Which of 11 crystals of space group P4_12_12 has a lattice parameter c of 8.1427 Å, within 0.0900 Å? The lattice parameter c is calculated with PET-MAD-S 1.6 in UPET 0.3.1, one candidate at a time. Each candidate's mean atomic mass is known beforehand:

```json
[
  {"candidate": "SiO2", "mean atomic mass (u)": 20},
  {"candidate": "PbH2", "mean atomic mass (u)": 70},
  {"candidate": "GeF2", "mean atomic mass (u)": 37},
  {"candidate": "SnF2", "mean atomic mass (u)": 52},
  {"candidate": "TiO2", "mean atomic mass (u)": 27},
  {"candidate": "CO2", "mean atomic mass (u)": 15},
  {"candidate": "GeO2", "mean atomic mass (u)": 35},
  {"candidate": "PbF2", "mean atomic mass (u)": 82},
  {"candidate": "LiAlO2", "mean atomic mass (u)": 16},
  {"candidate": "NaAlO2", "mean atomic mass (u)": 20},
  {"candidate": "KAlO2", "mean atomic mass (u)": 25}
]
```

For crystals of space group P4_12_12, earlier results suggest that mean atomic mass and lattice parameter c rise together: a higher mean atomic mass usually means a larger lattice parameter c. This is how the candidates are chosen. Candidate 1 is NaAlO2. The calculation gives 7.0523 Å. The result is too low. We move to a crystal with a higher mean atomic mass, SnF2 (52 u), which gives 8.4186 Å. The result is too high. We move to a crystal with a lower mean atomic mass, GeF2 (37 u), which gives 8.2303 Å. This crystal is the one that was looked for, so the search stops here.